### Finding the biaxial strain in the (0001) plane that gives HfTi3CN3 (R3m) its desired density

The aim here is to find the biaxial strain in the (0001) plane at which HfTi3CN3 (R3m) attains a density of 7.494 g/cm³, to within 0.020 g/cm³. The answer comes from calculations with r2SCAN, run in the unnamed plane-wave code. Calculations are available only at the following settings: 0, +1.5, +3 and +4.5 %.

The first run, at 0 %, gives 7.638 g/cm³.

It is well established that stretching a crystal usually lowers its density. As the current result was too high, the setting +1.5 % was the sensible next choice, and it returned 7.485 g/cm³.

The value is acceptably close to 7.494 g/cm³, and no further runs are required.

If the value is interpolated between runs, 7.494 g/cm³ itself corresponds to roughly +1.41 %.